**Finding the strain along [110] under uniaxial stress at which SrHfO3 (I4/mcm) reaches a given transverse strain**

At what strain along [110] under uniaxial stress does the transverse strain of SrHfO3 (I4/mcm) reach -0.14 %, to within 0.03 %? We answer this with calculations using SCAN+rVV10 in VASP. In this exercise the calculations can be carried out only at the settings -1.5, -0.75, +0.75 and +1.5 %, so the answer must be chosen from among these values.

At -1.5 %, the starting point, the result is 0.27 %.

At this stage the value is too high. It is known that a crystal that is stretched in one direction usually shrinks across it, and so the setting +0.75 % should bring the value closer to the target. The run gives -0.13 %.

This falls within the tolerance, and with it the search ends after two runs in all.